For BeSe (zinc blende), the density should reach 4.325 g/cm³, give or take 0.004 g/cm³. The setting varied is the strain along [111] under uniaxial stress, and each run uses PBEsol in GPAW. Runs are available only at the following settings: -1.5, -0.75, 0, +0.75 and +1.5 %.

The first calculation is done at 0 % and comes out at 4.302 g/cm³.

Going to −1.5 % is the natural next step, because the value is too low and stretching a crystal usually lowers its density. The run at −1.5 % gives 4.344 g/cm³.

Drawing a straight line through the last two results puts the target near −0.82 %. The closest setting on offer is −0.75 %, and it gives 4.323 g/cm³.

The result lies within the tolerance, and the search is finished.